## A crystal with the wanted shear modulus among crystals of space group R-3m that contain fluorine

Which of 13 crystals of space group R-3m that contain fluorine reaches a shear modulus of 4 GPa, within 1 GPa? We compute candidates one by one using SevenNet-0 in SevenNet.

The formation energies of the candidates come from earlier calculations and are listed below.

```
candidate  formation energy (eV/atom)
BaCaF4                        −3.8316
ScHgF4                        −2.8346
LiSbF4                        −2.3694
AgHF2                         −1.2998
AgSbF4                        −1.8113
LiTlF4                        −2.1128
YAgF4                         −3.0156
CdSnF4                        −2.1768
Rb4AsF                        −0.8778
SrPbF4                        −3.1460
BaPbBr2F2                     −2.1739
NaBiF4                        −2.5168
BaPbF6                        −2.6732
```

Earlier results for crystals of space group R-3m that contain fluorine show that those with a higher formation energy mostly have a lower shear modulus. This guides the choice of candidates. First candidate: SrPbF4. Its shear modulus comes out at 27 GPa. The result lies above the target. Next is Rb4AsF, whose formation energy is higher (−0.8778 eV/atom), and it yields 5 GPa. This crystal is the one the search looks for, so it stops here.